For GaIn3Se2S2 (R3m), the biaxial strain in the (0001) plane is varied until the volume per atom equals 27.41 Å³ within 0.04 Å³. Each run uses r2SCAN+D3(BJ) in VASP. Runs are possible only at the following settings: 0, +0.8, +1.6 and +2.4 %.

The search starts at 0 %, which gives 26.59 Å³.

The current value is too low. Since stretching a crystal usually gives it more volume, the next run moves to +0.8 %, which gives 26.87 Å³.

A straight line through the last two runs reaches the target at about +2.34 %. The nearest available setting is +2.4 %, which gives 27.39 Å³.

That lies within the tolerance, so no further run is needed. Total: three runs.